To find the biaxial strain in its plane at which ReMoS4 (single layer) has a film height of 3.07 Å (within 0.01 Å), I ran optB88-vdW calculations in CP2K 2026.2. The set of possible settings is fixed: 0, +1.5, +3 and +4.5 %.

Starting at 0 %, the result is 3.29 Å. The first result, taken at the outermost setting, exceeded the target. The search can only move one way from there, so +3 % followed, giving 3.13 Å.

A linear estimate from the last two points puts the target near +4.1 %. The closest setting that can be run is +4.5 %, and it gives 3.07 Å. That is within the tolerance, so the search stops here.